We searched 9 crystals of space group Cmmm for a crystal whose degree of spin polarisation near the Fermi level equals 65.38 % to within 2.00 %, calculating one candidate at a time with PBE in VASP 6.6.1.

The mean nearest-neighbour distance of each candidate, known from earlier calculations, is listed below.

| candidate | mean nearest-neighbour distance (Å) |
|---|---|
| NbVO4 | 2.001 |
| CoAg | 2.662 |
| Fe5Pt | 2.478 |
| VWO4 | 1.966 |
| FeCo | 2.447 |
| MnW | 2.584 |
| VWSe4 | 2.483 |
| TiVO4 | 1.937 |
| TaVO4 | 2.003 |

For crystals of space group Cmmm, previous results indicated that a larger mean nearest-neighbour distance was mostly accompanied by a lower degree of spin polarisation near the Fermi level. This trend was used to choose the next candidate.

The search began with VWO4, which gave 67.54 %. The result was too high, so a crystal with a larger mean nearest-neighbour distance was chosen next: NbVO4, with a mean nearest-neighbour distance of 2.001 Å. It gave 82.11 %. With NbVO4, the value departed from the target, contrary to the guide. Since the mean nearest-neighbour distance was evidently not the only influence, more candidates were tried. Since the value exceeded the target, the next candidate had a larger mean nearest-neighbour distance. This was TaVO4 (2.003 Å), which gave 95.91 %. The result of TaVO4 did not follow the expected trend and moved away from the target. This indicated that the mean nearest-neighbour distance did not account for everything, and the search proceeded. As the last result was too high, the search moved to a larger mean nearest-neighbour distance and took FeCo (2.447 Å), giving 64.36 %. This crystal was therefore the one sought, and the search ended.